For CoNiPd (P3m1), the biaxial strain in the (11-20) plane is varied until the density lies within 0.04 g/cm³ of 10.10 g/cm³. The density at each setting is calculated with MACE-MPA-0 in MACE. Runs are available only at -3, -1.5, 0, +1.5 and +3 %.

At 0 %, the starting point, the result is 9.79 g/cm³. The last result is too low. Given that stretching a crystal usually lowers its density, the search continues with −1.5 %. The result there is 9.96 g/cm³. The last two results, joined by a straight line, point to about −2.7 %. We run the nearest available setting, −3 %, and obtain 10.11 g/cm³. This meets the target of 10.10 g/cm³ within the allowed deviation. No further runs are needed.